**Memo: share of Ga replaced by In needed to reach a target density for Ga3AlN4 (Pmc2_1)**

To find the share of Ga replaced by In that brings the density of Ga3AlN4 (Pmc2_1) to 6.432 g/cm³ (within 0.040 g/cm³), a series of LDA calculations was run in SIESTA. Only the following settings can be checked: 0, 50, 83.3 and 100 %.

Run 1 was made at 83.3 % and gave 6.315 g/cm³. The result falls short of the target, and a single run cannot tell which way to move. At 0 %, the second run gives 5.551 g/cm³. A straight line through the last two runs reaches the target at about 96 %. The nearest available setting is 100 %, which gives 6.413 g/cm³. That is within tolerance of the target, so the search stops here.